### A scan over the share of Se replaced by Te to reach a wanted band gap for In4Se3S (Pm)

The question here is at which share of Se replaced by Te the band gap of In4Se3S (Pm) reaches 1.178 eV, within 0.020 eV. We answer it with HSE06+D3(BJ) calculations in VASP 6.6.1. Before these calculations, all structures had been relaxed with PBE+D3(BJ). Runs can be done at 0, 33.3, 66.7 and 100 %, but not at any setting in between or beyond.

The first run, at 100 %, gives 0.694 eV. Starting at one end of the range gave a value below what we want. From here the search can only go one way, so we try 66.7 %. The result is 0.955 eV. From a straight line through the two latest results, the target should be reached at about 38 %. Running at 33.3 %, the nearest option, gives 1.001 eV. The change helped, just not enough, so we push on to 0 %. The result there is 1.173 eV. This run at 0 %, with 1.173 eV, is close enough to 1.178 eV, and the search ends here after four runs.